Finding a suitable minimum direct gap among crystals of three elements

Among 10 crystals of three elements, we look for one with a minimum direct gap of 1.274 eV, within 0.080 eV. The minimum direct gap is calculated with PBEsol+D3(BJ) using SIESTA 5.4.2, for one candidate after another. The crystal structures were relaxed beforehand with PBE+D3(BJ), a different method from the one used for these values.

We start from the mean atomic mass, which is known for all candidates. It is listed here:

| candidate | mean atomic mass (u) |
|---|---|
| Ga4Se3S (P3m1) | 68.5 |
| AlB3N4 (Pmm2) | 14.4 |
| MgCdCl4 (C2/m) | 46.4 |
| AlB3N4 (Imm2) | 14.4 |
| Sn3SeS5 (R3) | 66.2 |
| AlB2N3 (P6_3/mmc) | 15.1 |
| Sn4SeS7 (Cm) | 64.9 |
| Sn2Se3S (Pm) | 84.4 |
| BiSbS3 (R3m) | 85.4 |
| SbSeI (Pnma) | 109.2 |

Among crystals of three elements, earlier results show a general pattern: where the mean atomic mass is higher, the minimum direct gap is mostly smaller. This helps guide the search. Our first choice is AlB2N3, and its minimum direct gap turns out to be 2.341 eV. Too high. MgCdCl4, with a higher mean atomic mass of 46.4 u, comes next. It yields 4.052 eV. The result for MgCdCl4 moved away from the target, against the rule of thumb. So the mean atomic mass is not all that counts. The search continues. Since the result was above the target, I moved to SbSeI, with a higher mean atomic mass of 109.2 u, and got 1.300 eV. With this result the search ends: this crystal is the one that was looked for.